Out of 12 crystals that contain lead, one is sought whose minimum direct gap equals 1.7 eV within 0.1 eV. The minimum direct gap is computed candidate by candidate with PBE in CP2K.

The mean nearest-neighbour distance of every candidate is known from earlier calculations. The following table collects these values.

```
candidate          mean nearest-neighbour distance (Å)
Pb5SeS4 (C2/m)                                   3.006
Pb2O3 (P2_1/c)                                   2.220
Ti2SnPb3O9 (P4mm)                                2.045
Ba2HfPbO6 (Fm-3m)                                2.277
Pb2SeS (Pmm2)                                    2.970
PbSO4 (Pmn2_1)                                   1.671
CsPbIF2 (Pmmm)                                   2.871
SnPb6S7 (R-3)                                    2.977
PtPbF6 (R-3m)                                    2.070
BaSrSnPbO6 (I-4)                                 2.236
Zn2Pb3Se2S3 (Cm)                                 2.517
SnPb6Se7 (R-3)                                   3.079
```

In crystals that contain lead, the minimum direct gap and the mean nearest-neighbour distance have mostly varied in opposite directions in earlier results. The search relies on this tendency when choosing candidates.

For the first candidate, Pb5SeS4, the minimum direct gap is 0.5 eV.

The result is below the target. Moving to a smaller mean nearest-neighbour distance leads to Ba2HfPbO6, whose mean nearest-neighbour distance is 2.277 Å. The calculation gives 1.7 eV.

This crystal is therefore the one sought, and the search ends.